To find the crystal among 9 crystals that contain zinc whose bulk modulus is 68.37 GPa, within 5.00 GPa, the candidates were calculated one by one with VASP at the PBEsol level. For each of the candidates, the mean nearest-neighbour distance had already been calculated previously, and the values are listed below.

```
candidate            mean nearest-neighbour distance (Å)
ZnNi2Cu (Heusler)                                 2.4371
LaZn (CsCl type)                                  3.1938
Mg3ZnF8 (Pmmm)                                    1.9908
MgZnCdS3 (C222_1)                                 2.4018
Mg4ZnO5 (I4/mmm)                                  2.1010
RbK3ZnP2 (R3m)                                    2.8447
ZnPb2TeSe2 (I4/mmm)                               2.8046
ZnSiCS (P3m1)                                     2.0319
ZnSe (P6_3mc)                                     2.4404
```

Among crystals that contain zinc, previous results suggest that when the mean nearest-neighbour distance is larger, the bulk modulus is mostly lower, so this relation was used to select candidates. The search begins with RbK3ZnP2, for which the calculation gives 17.89 GPa. Because the last result is too low, ZnSe was taken next, as its mean nearest-neighbour distance of 2.4404 Å is smaller, and the calculation gives 65.26 GPa. As this falls within the allowed deviation from 68.37 GPa, this crystal is the one that was sought, and the search stopped here.